The aim is to find the pressure at which Ta3As5 (Pmmm) has a lattice parameter a of 3.251 Å (tolerance 0.003 Å). Calculations were run with PBEsol in CP2K 2026.2. The available settings are limited to 0, 4, 8 and 12 GPa.

A first calculation at 4 GPa returns 3.224 Å.

The current value is too low, and pressure usually shortens the lattice parameters. The search therefore continued with 0 GPa, which produced 3.250 Å. The value is accepted, being within the tolerance, and the search ends.